Strain along [1-100] under uniaxial stress needed for a chosen volume per atom in HfTa2C3 (P-3m1)

Question: at which strain along [1-100] under uniaxial stress does the volume per atom of HfTa2C3 (P-3m1) reach 11.24 Å³, within 0.01 Å³? We answer this with PBEsol calculations in VASP 6.6.1. The list of possible settings is fixed: -1.5, -1, -0.5 and 0 %. Runs at other settings are not possible.

Run 1 is at 0 % and gives 11.33 Å³. The last result is too high. The relevant physics is that stretching a crystal usually gives it more volume. -0.5 % lies on the side this suggests. Its result is 11.30 Å³. The last two runs suggest, by a straight line, a setting of about -1.50 %. The closest we can use is -1.5 %. It gives 11.24 Å³. This value is close enough to the target of 11.24 Å³. The search took three runs.

The table below lists every run described above, in the order it was made.

| strain (%) | volume per atom (Å³) |
|---|---|
| 0 | 11.33 |
| -0.5 | 11.30 |
| -1.5 | 11.24 |